At which pressure does the lattice parameter c of InCuSnO4 (Pmc2_1) reach 5.377 Å, within 0.003 Å? Calculations with MACE-MPA-0 in MACE 0.3.16 answer this. The available settings are limited to 0, 2.5, 5, 7.5 and 10 GPa.

A first calculation at 0 GPa yields 5.428 Å. So far the value is too high. It is known that pressure usually shortens the lattice parameters. This points to 2.5 GPa as the next setting. The result is 5.405 Å.

A linear estimate from the last two runs puts the target at about 5.5 GPa. The closest setting on offer is 5 GPa. It gives 5.390 Å. By a straight line through the last two results, the target lies at about 7.2 GPa. The nearest setting available is 7.5 GPa. There the result is 5.376 Å. This is within the tolerance. The search ends.